Which share of O replaced by N gives SiO2 (C2) the wanted distance to the site's neighbours

At which share of O replaced by N does SiO2 (C2) have a distance to the site's neighbours of 1.681 Å, within 0.001 Å? The calculations below, done with PBEsol in Quantum ESPRESSO, answer this. The available settings for runs are 0, 4.17, 6.25 and 12.5 %, and no others.

The first run, at 12.5 %, gives 1.683 Å. With the first run at the limit of the range giving a value that was too high, every remaining setting lies on one side of it. Next in line was 4.17 %, which gave 1.679 Å. From a straight line through the last two points, the target falls at about 8.3 %. At 6.25 %, the nearest setting, the result is 1.681 Å. This meets the target of 1.681 Å within the tolerance, and the search stops after three runs.